We have 8 crystals with the zinc-blende structure and want the one whose effective electron mass is 0.277 mₑ, give or take 0.008 mₑ. Each candidate is calculated separately with TASK in GPAW. The crystal structures were relaxed beforehand with PBEsol, not with the method used for these values.

The minimum direct gap of every candidate is available from previous calculations, listed below.

```
candidate,minimum direct gap (eV)
GaN,2.925
GaAs,1.632
InP,1.850
AlP,4.786
BAs,3.491
BP,3.579
GaP,3.304
BeTe,4.713
```

Earlier results for crystals with the zinc-blende structure show that those with a larger minimum direct gap mostly have a larger effective electron mass. That is a useful guide when choosing the next candidate.

First up is GaN, with an effective electron mass of 0.193 mₑ. Too low. A larger minimum direct gap should help, so BP is next, with a minimum direct gap of 3.579 eV, and it gives 0.290 mₑ. A straight line through the last two results puts the target at a minimum direct gap of about 3.491 eV. Of the remaining candidates, BAs comes nearest (3.491 eV), and it gives 0.273 mₑ. So this crystal is the one, found after three runs.